### Finding the biaxial strain in the (0001) plane that gives AlN (wurtzite) the wanted minimum direct gap

The aim here is to find the biaxial strain in the (0001) plane at which AlN (wurtzite) has a minimum direct gap of 4.581 eV, within 0.020 eV. The calculations use LDA in GPAW. We only have calculations at -2.4, -1.6, -0.8 and 0 %, so those are the settings to choose from.

The first run, at 0 %, gives 4.408 eV.

At the end of the range, the first run gave a value that is too low. That leaves settings on one side only. Next is −0.8 %, which gives 4.578 eV. It is within the tolerance, so the search is done after two runs.